Search for the strain along [0001] under uniaxial stress at which ScAl2BiO6 (R3) reaches a target volume per atom

For ScAl2BiO6 (R3), the strain along [0001] under uniaxial stress is varied until the volume per atom is 10.63 Å³ within 0.01 Å³. All runs use PBE in Quantum ESPRESSO. No settings other than -1.6, -0.8, 0, +0.8 and +1.6 % are available for runs.

The first run, at 0 %, gives 10.76 Å³. So far the result is too high, and because stretching a crystal usually gives it more volume, the search moves to −0.8 %: 10.70 Å³. The last two runs, joined by a straight line, put the target at about −1.73 %. The run at −1.6 %, nearest available, gives 10.64 Å³. The result is within the tolerance, and the search stops.